One at a time, candidates from 12 crystals of space group P4_322 that contain oxygen are calculated with PBE+U in VASP until one shows a volume per atom of 11.19 Å³, within 0.08 Å³.

The candidates and their known mean atomic masses are as follows.

| candidate | mean atomic mass (u) |
|---|---|
| NaVCuO4 | 29 |
| LiVSbO4 | 35 |
| NaNbNiO4 | 34 |
| HfZnCoO4 | 52 |
| LiMnSbO4 | 35 |
| NbCoAgO4 | 46 |
| MgZnCrO4 | 29 |
| NbFeCuO4 | 39 |
| ZnCoSbO4 | 44 |
| VHgSbO4 | 62 |
| LiTaMnO4 | 44 |
| LiNbVO4 | 31 |

Among crystals of space group P4_322 that contain oxygen, a higher mean atomic mass has mostly gone together with a larger volume per atom in earlier results, and the choice of candidates follows this trend. The calculation for the first candidate, HfZnCoO4, yields 11.96 Å³. This is too high, so a crystal with a lower mean atomic mass comes next: NbCoAgO4, with a mean atomic mass of 46 u. It gives 13.00 Å³. With NbCoAgO4, the value moved away from the target instead of toward it. Evidently the mean atomic mass is not the only factor, and the search goes on. Since the value is too high, NaNbNiO4 is chosen next for its lower mean atomic mass of 34 u. It yields 12.55 Å³. The value exceeds the target, so the search moves to a lower mean atomic mass, taking NaVCuO4 (29 u). Its result is 11.23 Å³. This crystal is therefore the one sought, and the search ends.